Among 12 crystals of space group R32 that contain oxygen, one is sought whose minimum direct gap equals 3.09 eV, to within 0.20 eV. Candidates are calculated one after another with LAK, using VASP 6.6.1. The crystal structures used in these calculations had previously been relaxed with PBE.

The table below gives the mean atomic mass, known in advance, for every candidate.

<table>
<tr><th>candidate</th><th>mean atomic mass (u)</th></tr>
<tr><td>LaYAl2O6</td><td>37.8</td></tr>
<tr><td>KLiTa2O6</td><td>50.4</td></tr>
<tr><td>LaScAl2O6</td><td>33.4</td></tr>
<tr><td>SrSc2SnO6</td><td>39.2</td></tr>
<tr><td>SrSnBi2O6</td><td>72.0</td></tr>
<tr><td>SrZrAl2O6</td><td>32.9</td></tr>
<tr><td>SrLa2SnO6</td><td>58.0</td></tr>
<tr><td>SrLu2SnO6</td><td>65.2</td></tr>
<tr><td>LaLu2YO6</td><td>67.4</td></tr>
<tr><td>ZrAl2PbO6</td><td>44.8</td></tr>
<tr><td>CdSnO3</td><td>55.8</td></tr>
<tr><td>ScAlO3</td><td>24.0</td></tr>
</table>

Prior results for crystals of space group R32 that contain oxygen suggest that the minimum direct gap is mostly smaller where the mean atomic mass is higher, and the search makes use of this relation.

The search begins with LaYAl2O6, for which the calculation gives 5.34 eV.

The value lies above the target. The next candidate is therefore SrLa2SnO6, with a higher mean atomic mass of 58.0 u, and its calculation yields 2.10 eV.

A linear estimate from the last two results puts the target near a mean atomic mass of 51.8 u. Of the candidates still available, KLiTa2O6, at 50.4 u, is closest, and its calculation yields 3.19 eV.

Accordingly, this is the crystal sought, and no further candidates need to be examined.